Worked exercise: using G0W0@PBE in ABINIT 10.8.3, determine the biaxial strain in the (0001) plane for which the minimum direct gap of HfS2 (CdI2 type) equals 2.968 eV to within 0.010 eV. The crystal structures had been relaxed beforehand with PBE+D3(BJ). Only the settings -2, -1, 0, +1 and +2 % can be computed. Intermediate values are not available.

The opening run is made at 0 %, and it returns 2.849 eV. The result falls short of the target, and one run gives no sense of direction, so the next trial is at -2 %. It returns 2.699 eV. Drawing a straight line through the two most recent results, we expect the target near +1.6 %. We therefore run at +2 %, the closest setting to hand, and obtain 2.971 eV. This lies within the tolerance, so we are finished after three runs.